### Candidate crystals that contain silicon for a prescribed effective hole mass

Among 14 crystals that contain silicon, the aim is to find one with an effective hole mass of 1.244 mₑ, within 0.050 mₑ. The effective hole mass is calculated with PBEsol in GPAW, one candidate at a time.

The starting point is the band gap of each candidate, taken from earlier calculations. The table lists them.

| candidate | band gap (eV) |
|---|---|
| SnSiO3 (cubic perovskite) | 1.066 |
| ZnHgSiSe2S2 (C2) | 1.018 |
| Cd2SiSnP4 (I-4) | 1.152 |
| Cs2SiP2 (Ibam) | 1.220 |
| LaTaSi2O8 (I-4m2) | 3.024 |
| Si5Ge3 (Pm) | 0.445 |
| Si9C (I-4) | 0.666 |
| Y2Ni2SiTe (R3m) | 0.356 |
| LuYSiGeO7 (P1) | 4.328 |
| Zn4Si2GeSnN8 (P1) | 1.873 |
| Si5SnN8 (Pm) | 2.965 |
| Na4Zn4SiSe2C (I4mm) | 0.874 |
| HfPtSi (half-Heusler) | 1.281 |
| Si5Ge (Pmma) | 0.444 |

Among crystals that contain silicon, the band gap and the effective hole mass mostly rise together, according to earlier results. The search uses this relation.

The first candidate is Cs2SiP2. Its effective hole mass comes out as 0.706 mₑ. The result is below the target. Moving to a larger band gap leads to Zn4Si2GeSnN8, whose band gap is 1.873 eV. The calculation gives 0.639 mₑ. The rule of thumb fails for Zn4Si2GeSnN8, whose result lies further from the target. Other factors besides the band gap must play a role. The search proceeds. Since the result is too low, a candidate with a larger band gap is chosen. Si5SnN8 has a band gap of 2.965 eV and gives 1.247 mₑ. This is the crystal that was looked for. No further candidate needs to be examined.